**Searching among crystals that contain antimony for a crystal with a set density of states near the Fermi level**

The task is to find, among 8 crystals that contain antimony, one with a density of states near the Fermi level of 0.14 states/eV per atom to within 0.01 states/eV per atom. I run optB88-vdW in SIESTA for one candidate after another. I took the structures from an earlier relaxation with PBEsol. The mean atomic mass of all candidates is known beforehand. It is given in the following table.

\begin{tabular}{lrr}
\hline
candidate & structure & mean atomic mass (u) \\
\hline
AlIn2Sb2N & P3m1 & 85.69 \\
Ga3SbAsP & P3m1 & 72.80 \\
GaInSbP & R3m & 84.32 \\
MgSb2 & P2\_1/m & 89.27 \\
NbSb2 & C2/m & 112.14 \\
Y2GaBSb4 & Pm & 93.17 \\
GaSb3As4 & P3m1 & 91.84 \\
Ba2SrPt3Sb3 & R32 & 145.87 \\
\hline
\end{tabular}

In earlier results for crystals that contain antimony, the density of states near the Fermi level was mostly higher when the mean atomic mass was higher. This guides the search. First I calculate AlIn2Sb2N and get 0.21 states/eV per atom. The result is above the target. Next is Ga3SbAsP, with a lower mean atomic mass of 72.80 u, which gives 0.03 states/eV per atom. From the last two results, a linear estimate puts the target at a mean atomic mass of about 80.68 u. Among the remaining crystals, GaInSbP is closest with 84.32 u. It gives 0.14 states/eV per atom. With this crystal the search is complete after three runs.